Using PBE in Quantum ESPRESSO 7.5, I searched for the biaxial strain in the (0001) plane at which CuScO2 (P6_3/mmc) has a static permittivity of 13.8, with a tolerance of 0.1. For this part of the report, the only settings that could be modelled were -1.6, -0.8, 0, +0.8 and +1.6 %.

I started at +0.8 %, which gives 15.1. This is too high, and one run does not show which way to go, so a second run was made at −0.8 %. It gives 14.1. A linear estimate from the last two runs puts the target at roughly −1.28 %, so the next run was at −1.6 %, the closest setting available. It gives 13.8. Since this is within the tolerance, the search stopped at this point, having taken three runs.